We search for the share of Si replaced by Ge that brings the lattice parameter b of Si2N2O (Cmc2_1) to 5.7071 Å ± 0.0100 Å, using MACE-MPA-0 in MACE 0.3.16. Calculations are available only at 0, 25, 50, 75 and 100 %.

The first run, at 100 %, gives 5.8094 Å. Too high a value from the first run, made at the outermost setting, leaves one side to search. Running 50 % next yields 5.7023 Å. The tolerance is met, and the search concludes.